# A target Young's modulus among crystals that contain antimony

One at a time, 13 crystals that contain antimony are calculated with PET-OMat-S in UPET until one gives a Young's modulus of 85 GPa within 3 GPa. From earlier calculations, the mean nearest-neighbour distance of every candidate is already known and is given in the following table.

```
candidate	mean nearest-neighbour distance (Å)
Ga2In4Sb3As3 (P-4m2)	2.668
In2AuSb3 (Cc)	2.748
Al3Ga4InSb8 (Pm)	2.700
Al2BiSb (Pm)	2.721
Al4SbAs2N (Pm)	2.227
AlGa3SbAsP2 (Aem2)	2.436
CdSb2 (Pna2_1)	2.852
Ga7Sb6P (R3m)	2.620
KNa2Sb (Heusler)	3.382
Y2Sc3InSb6 (Cm)	2.986
AlGa2InSb4 (Amm2)	2.716
V3Al3Bi2Sb (C2)	2.770
Al2SbP (P-4m2)	2.494
```

The choice of candidates relies on a trend from earlier results for crystals that contain antimony: a larger mean nearest-neighbour distance mostly goes with a lower Young's modulus.

1. Starting with KNa2Sb yields 28 GPa.
2. Since the value is too low, CdSb2 is tried next, having a smaller mean nearest-neighbour distance of 2.852 Å. It yields 37 GPa.
3. A smaller mean nearest-neighbour distance is needed, and AlGa3SbAsP2 (2.436 Å) is calculated next, returning 97 GPa.
4. Following a straight line through the last two results points to a mean nearest-neighbour distance of roughly 2.519 Å. The nearest candidate, Al2SbP with 2.494 Å, gives 89 GPa.
5. A larger mean nearest-neighbour distance is needed, and Ga7Sb6P (2.620 Å) is calculated next, returning 72 GPa.

Combining the completed calculations with the search criterion places the mean nearest-neighbour distance of the sought crystal between 2.494 Å and 2.620 Å. None of the untested candidates lies within this window. Among the crystals computed so far, Al2SbP came closest, with 89 GPa.